Calculations with HISS, carried out in the unnamed plane-wave code, were used to determine the biaxial strain in the (11-20) plane at which the minimum direct gap of LiO (P6_3/mmc) equals 5.70 eV within 0.01 eV. Structural relaxation was carried out separately, with r2SCAN, before the properties were computed. Results exist for the settings -1, 0, +1 and +2 % only. Intermediate settings were not computed.

The first run, at 0 %, gives 5.64 eV. As the result falls short of the target and its dependence is not yet known, a further run is made at -1 %. It gives 5.71 eV. With this result the target of 5.70 eV is met within the tolerance, and the search ends. An interpolation between the runs places the exact value of 5.70 eV near -0.86 %.